## Finding the share of Rb replaced by Ag that gives RbCl (rock salt) a target band gap

This search asks at which share of Rb replaced by Ag the band gap of RbCl (rock salt) reaches 4.8 eV, within 0.2 eV. PBEsol calculations in FLEUR answer it. Runs exist only at the following settings: 0, 25, 50, 75 and 100 %.

The search begins at 100 %, which gives 0.7 eV.

A value that is too low at the outermost setting leaves only one direction open. The search therefore tries 50 % next and obtains 1.3 eV.

That step points the right way but falls short, so we go further, to 25 %, which yields 1.8 eV.

The result approaches the target but stops short, so we push on to 0 % and get 4.9 eV.

This value falls within the tolerance of the target, so the search ends here after four runs.

Between the runs, interpolation reaches exactly 4.8 eV at roughly 0.8 %.

Here, in chronological order, are all the runs covered above.

```
share replaced (%)  band gap (eV)
100                           0.7
50                            1.3
25                            1.8
0                             4.9
```